Our goal is a volume per atom of 9.47 Å³ for Al3B5N8 (P3m1), within 0.03 Å³, and the setting we can change is the pressure. We find it by running r2SCAN+D3(BJ) calculations in VASP 6.6.1. It helps to know from the start that runs are possible only at 0, 1, 2 and 3 GPa and at no setting in between.

Our first calculation is at 0 GPa, and the result is 10.06 Å³. Let us use what we know from physics. The current value is too high, and pressure lowers the volume per atom. That points us toward 1 GPa, and the calculation gives 9.82 Å³. The last two runs define a straight line, and that line reaches the target near 2.5 GPa. The closest setting on offer is 2 GPa. It gives 9.63 Å³. A straight line through the last two runs reaches the target at about 2.8 GPa. The nearest setting available is 3 GPa, and it gives 9.47 Å³. This is within the tolerance, so we stop. In total the search needed four runs.